## MgZnSe2 (R-3m): setting the density by changing the pressure

At which pressure does the density of MgZnSe2 (R-3m) reach 5.356 g/cm³, within 0.005 g/cm³? Calculations with SCAN in GPAW 26.7.0 answer this. Only the values 0, 0.5, 1 and 1.5 GPa can be sampled in the calculations.

At 0 GPa, the first run gives 5.251 g/cm³. The value is too low at this point. We moved to 0.5 GPa, since pressure raises the density. The new value is 5.287 g/cm³. A straight line through the last two runs reaches the target at about 1.46 GPa. The nearest available setting is 1.5 GPa, which gives 5.356 g/cm³. This value is close enough to the target. The search is complete after three runs.

The table below lists all runs in the order in which they were made.

```
pressure (GPa)  density (g/cm³)
0                         5.251
0.5                       5.287
1.5                       5.356
```